The search seeks, among 12 crystals of four elements, one with a minimum direct gap of 2.587 eV to within 0.100 eV, calculating each candidate in turn with PBE0 in VASP. Before these calculations, the structures were relaxed with PBE. The table lists the known mean atomic mass of every candidate.

| candidate | mean atomic mass (u) |
|---|---|
| ZrHf2TiO8 (C222) | 52 |
| CaTi2PbO6 (Pmm2) | 44 |
| TaNbAg2O6 (R3) | 59 |
| AlGaInP3 (P3m1) | 51 |
| Sr2HfTiO6 (Amm2) | 50 |
| ZrHfSi2O8 (Cmm2) | 38 |
| LiCuIBr (R3m) | 69 |
| KNaBi2O6 (R3) | 58 |
| Ba2TiPbO6 (P4/mmm) | 63 |
| KScTi2O6 (Amm2) | 28 |
| CdHgTeSe (R3m) | 130 |
| Sc2Al3BN6 (P3m1) | 22 |

Candidates are selected according to a trend among crystals of four elements: earlier results show that a higher mean atomic mass mostly goes with a smaller minimum direct gap.

The first candidate, TaNbAg2O6, gives a minimum direct gap of 4.180 eV. To lower the result, LiCuIBr, with a higher mean atomic mass of 69 u, is calculated next: 3.601 eV. Too high, so the search turns to a higher mean atomic mass, choosing CdHgTeSe (130 u), which gives 0.889 eV. The results so far and the search rule place the sought crystal at a mean atomic mass between 69 u and 130 u, but none of the remaining candidates falls in this range. The closest result, 3.601 eV, was obtained for LiCuIBr.